Target band gap in crystals that contain calcium

Which of 15 crystals that contain calcium has a band gap within 0.200 eV of 1.172 eV? Candidates are calculated one by one with r2SCAN in GPAW.

The following values of the formation energy come from earlier calculations on the candidates.

\begin{tabular}{lr}
\hline
candidate & formation energy (eV/atom) \\
\hline
CaSiF6 (Fm-3m) & -3.7130 \\
CaCd2 (P6/mmm) & -0.3640 \\
SrCaZrHfO6 (F-43m) & -3.5126 \\
CaZn2P2 (P-3m1) & -0.8484 \\
SrCaTi2O6 (I-42m) & -3.4141 \\
CaZn2N2 (P2/m) & -0.2773 \\
CaZn6CdS8 (P-42m) & -1.0788 \\
CaP3 (C2/m) & -0.7487 \\
Ca4CI4 (I4/mmm) & -1.1952 \\
Ca3Cd8 (Im-3m) & -0.2618 \\
CaFeSbF (P4/nmm) & -1.7673 \\
CaZn5O6 (P3m1) & -1.8024 \\
Ca4As2Se (P-6m2) & -1.2949 \\
CaAg3 (I4/mmm) & -0.1656 \\
CaTaPd4P4 (C2/m) & -0.5835 \\
\hline
\end{tabular}

The candidates are crystals that contain calcium. For such crystals that contain calcium, earlier results link a higher formation energy with a smaller band gap in most cases. The choice relies on this link.

SrCaTi2O6 is calculated first and gives 2.592 eV. To bring the value down, CaZn5O6 is calculated next, with a higher formation energy of -1.8024 eV/atom. It yields 1.231 eV. This crystal is the one that was looked for, and the search ends here.